The aim of this part of the work was to locate the biaxial strain in the (110) plane for which the strain normal to the plane of CdO (zinc blende) equals 2.40 % within a tolerance of 0.20 %. The calculations were carried out with MACE-MPA-0 in MACE. Since runs are possible only at -2, -1, +1 and +2 %, the answer is restricted to these values.

An initial calculation at -1 % yields 1.21 %.
It is known that a crystal that is stretched in a plane usually gets thinner across it. As the current result was too low, this pointed to -2 % as the next setting, and the run there gave 2.45 %.
This is close enough to the target of 2.40 % to fall within the tolerance, which ended the search.
An interpolation between the calculated points places the exact value of 2.40 % at approximately -1.96 %.